At what biaxial strain in the (0001) plane does TaNbCo4 (P-6m2) reach a maximum atomic spin moment of 0.483 μB, within 0.050 μB? To find out, I run calculations with PBE in VASP. The structures used here come from earlier relaxations with PBEsol. Runs are possible only at the following settings: -2.4, 0, +1.2 and +2.4 %.

The run at −2.4 % comes out at 0.000 μB.

The starting point was the extreme setting, and the value it produced was too low. Because no setting lies further out, the remaining candidates are all on one side. Running +1.2 % gives 0.784 μB.

A linear estimate from the last two points puts the target near −0.2 %. I run at 0 %, the closest setting, and get 0.496 μB.

That is close enough to the target of 0.483 μB, and the search stops after three runs.